## Al3NiPt (P3m1): finding the right biaxial strain in the (11-20) plane for a target density

Task: tune the biaxial strain in the (11-20) plane until Al3NiPt (P3m1) has a density of 7.54 g/cm³, within 0.01 g/cm³. All runs are PBEsol in the unnamed code. The available settings are limited to -1.5, -1, -0.5 and 0 %, and the answer must be sought among these.

We started at -1 % and got 7.64 g/cm³. The value so far is too high. Since stretching a crystal usually lowers its density, the next run uses -0.5 %, which gives 7.59 g/cm³.

From a straight line through the two latest results, the target should be near 0.00 %. At 0 %, the closest option, the result is 7.54 g/cm³. That is within the tolerance, so the search stops here after three runs.

All runs so far, in the order we ran them:

```json
[
  {"strain (%)": -1, "density (g/cm³)": 7.64},
  {"strain (%)": -0.5, "density (g/cm³)": 7.59},
  {"strain (%)": 0, "density (g/cm³)": 7.54}
]
```